## How to find the isotropic strain that gives Sr (fcc) a wanted shortest interatomic distance

At which isotropic strain does the shortest interatomic distance of Sr (fcc) reach 4.105 Å, within 0.008 Å? We answer this with calculations using PBEsol in the unnamed plane-wave code. Runs are available at -3, -2.5, -2, -1.5, -0.5, 0, +0.5, +1, +2 and +3 % and at no other settings.

The first run, at 0 %, gives 4.188 Å. The value so far is too high. We know that stretching the lattice lengthens the bonds, so the next setting to try is -2.5 %. It gives 4.083 Å.

A straight line through the last two runs reaches the target at about -1.98 %. The nearest available setting is -2 %, which gives 4.104 Å. That is within the tolerance, and no further runs are needed.

To close this part, the following table gathers all the runs in the order they were carried out.

```
strain (%),shortest distance (Å)
0,4.188
-2.5,4.083
-2,4.104
```